Here, 12 crystals that contain magnesium are candidates. One of them should have an effective hole mass of 0.940 mₑ, within 0.030 mₑ. The candidates are calculated one by one with LDA, using GPAW 26.7.0. Earlier work provides band gap for each candidate, as listed in the following table.

```
candidate     structure  band gap (eV)
MgS            wurtzite          3.357
MgSc2ZnAl2O8       Imm2          3.968
Mg3HgS4           P-4m2          1.811
CaMgSe2          P4/mmm          1.230
CaMgO2             R-3m          4.288
Mg6Te3SeS2           Cm          1.989
Mg6Te2SeS3         P3m1          1.336
Ba2Mg4BiAs3          Cm          0.570
CaMg2Sb2          P-3m1          0.646
Mg8Te2Se3S3        P3m1          1.324
MgZn2Se3          I-4m2          1.613
Ca2MgC3N6          C2/m          3.532
```

Among crystals that contain magnesium, a larger band gap has mostly been found together with a larger effective hole mass. The choice of candidates is guided by this.

The search begins with CaMgSe2. It gives 0.307 mₑ.

The result is too low. A larger band gap is therefore sought. MgSc2ZnAl2O8 is chosen (3.968 eV), and it gives 1.073 mₑ.

The target is placed at a band gap of about 3.493 eV by a straight line. The nearest candidate left is Ca2MgC3N6, with 3.532 eV. It gives 0.926 mₑ.

The target of 0.940 mₑ is met by this crystal. The search stops here.